Using PET-OMat-S in UPET 0.3.1, we search for the biaxial strain in the (0001) plane at which the density of CrAgS2 (R3m) comes to 4.963 g/cm³, allowing a deviation of 0.010 g/cm³. Our calculations admit no settings other than -2, -1, 0, +1 and +2 %.

The search opens with a run at -2 %. It yields 5.153 g/cm³. The value so far is too high. Since stretching a crystal usually lowers its density, the next run moves to 0 %, which gives 5.025 g/cm³. Drawing a straight line through the last two results, we expect the target at about +1.0 %. The nearest setting we can use is +1 %, which yields 4.962 g/cm³. This meets the target 4.963 g/cm³ within the tolerance and ends the search after three runs.

All runs from the preceding discussion appear in the table below in the order of their execution.

| strain (%) | density (g/cm³) |
|---|---|
| -2 | 5.153 |
| 0 | 5.025 |
| 1 | 4.962 |